The target is a mean nearest-neighbour distance of 2.7719 Å ± 0.0040 Å for CdAuSb (half-Heusler). The required thickness of a film with (110) faces is found from PBE runs in VASP. Calculations are available only at 4.7, 7.1, 9.4 and 11.8 Å.

The first run, at 11.8 Å, gives 2.8435 Å.

The first run, at an extreme setting, gave a value too high, so only settings on one side remain. 7.1 Å is next and gives 2.8037 Å.

Continuing beyond the last setting to 4.7 Å gives 2.7709 Å.

This meets the target of 2.7719 Å within tolerance, ending the search after three runs.